## How to tune the mean nearest-neighbour distance of BaTiO3 (cubic perovskite) through the biaxial strain in the (001) plane

For BaTiO3 (cubic perovskite), we want to find the biaxial strain in the (001) plane at which the mean nearest-neighbour distance comes to 2.169 Å, within 0.001 Å. We answer this with calculations using r2SCAN in VASP 6.6.1. Only the following settings are open to us for calculations: -1.2, 0, +1.2 and +2.4 %. Any answer must come from one of these.

The first run, at -1.2 %, gives 2.147 Å. Let us use what we know from physics. The current value is too low, and stretching a crystal usually moves its atoms apart. That points us toward 0 %, and the calculation gives 2.164 Å. We moved in the right direction, but not far enough. So we go on to +2.4 % and get 2.173 Å. A straight line through the last two runs reaches the target at about +1.3 %. The nearest setting available is +1.2 %, and it gives 2.168 Å. Because this is within the tolerance, the search is finished after four runs.